Finding the strain along [111] under uniaxial stress that gives InAs (zinc blende) a chosen volume per atom

For InAs (zinc blende), the question is which strain along [111] under uniaxial stress brings the volume per atom to 28.22 Å³ within 0.01 Å³. Calculations with GFN1-xTB in tblite were used to find out. For this part of the report, the only settings that could be modelled were -1.5, -0.75, 0, +0.75 and +1.5 %.

At 0 %, the first calculation gives 28.16 Å³. It is known that stretching a crystal usually gives it more volume. As the result up to this point was too low, this pointed towards +0.75 %, which gave 28.22 Å³. This lies close enough to the target of 28.22 Å³, and the search was therefore stopped after two runs.